For Si4Ge3Sn3 (Imm2), the biaxial strain in the (001) plane required to bring the density to 4.39 g/cm³, within 0.01 g/cm³, was established by a series of PBE calculations with VASP. The available settings are restricted to -1.5, -0.75, 0, +0.75 and +1.5 %.

A first run at 0 % gave 4.43 g/cm³.
The value obtained so far was too high. Since stretching a crystal usually lowers its density, the search moved to +1.5 %, which gave 4.36 g/cm³.
A linear estimate from the previous two runs suggests +0.86 %. Accordingly, +0.75 % was chosen as the nearest available setting, yielding 4.39 g/cm³.
With this value, the target is reproduced within the tolerance, and the search was terminated.